Question: at which biaxial strain in the (0001) plane does the density of ScAlN2 (R-3m) reach 4.373 g/cm³, within 0.009 g/cm³? Calculations with AM05 in VASP 6.6.1 answer it. Settings are limited to -2.4, -1.6, -0.8 and 0 %.

The search starts at 0 %, which gives 4.258 g/cm³.

The current result is too low. This points to -1.6 %, because stretching a crystal usually lowers its density, and the run at -1.6 % gives 4.371 g/cm³.

That is close enough to the target of 4.373 g/cm³, and the search stops after two runs.